# Setting the density of Na3ScAs2 (Cmmm) by pressure

At which pressure does the density of Na3ScAs2 (Cmmm) reach 2.684 g/cm³, within 0.030 g/cm³? Calculations with PBEsol in the unnamed code are used to find out. Runs can be done only at 0, 2, 4 and 8 GPa, and at no other settings.

The search opens with a run at 0 GPa. The result is 2.502 g/cm³.

The value so far is too low. Since pressure raises the density, the next run uses 2 GPa, which gives 2.673 g/cm³. That is within tolerance of the target, so the search stops here after two runs.